This search fixes the pressure for which Ti3NbSi2Ge2 (Pmmm) reaches a density of 5.971 g/cm³, give or take 0.020 g/cm³. Calculations: PET-OMat-S, UPET 0.3.1. The setup allows runs at 0, 2.5, 5 and 7.5 GPa and at no other settings.

At 0 GPa the calculation returns 5.754 g/cm³.

So far the value is too low, and pressure raises the density. This points to 5 GPa as the next setting. It gives 5.983 g/cm³. The value is close enough to 5.971 g/cm³, so the search closes after two runs.